The question was at which biaxial strain in the (100) plane the band gap of HfSeS (P2/m) comes to 0.42 eV, within 0.01 eV. We answered it with PBE+D3(BJ) calculations in GPAW. The accessible settings are restricted to 0, +0.75, +1.5 and +2.25 %.

The initial run at +2.25 % resulted in 0.48 eV. Starting at the limit of the range, the first run gave too high a value. The remaining settings all lie on one side of it. Of these, +0.75 % comes next. Its run gives 0.42 eV. This lies within the tolerance of the target value. No further runs are needed.